The question here is at which biaxial strain in the (001) plane the mean nearest-neighbour distance of CsBr2F (P4/mmm) comes to 2.549 Å, to within 0.001 Å. Calculations with PET-OMAD-S in UPET are used to find it. For this question, results are available only for 0, +1, +2 and +3 %.

At 0 %, the first calculation yields 2.542 Å. We know that stretching a crystal usually moves its atoms apart. With the current value too low, this points to +2 % as the next setting, and the run there gives 2.556 Å. Fitting a straight line to the last two points, we expect the target at roughly +1.0 %. The closest available choice, +1 %, yields 2.548 Å. The result is within the tolerance of the target value, so no further runs are needed. In total the search took three runs.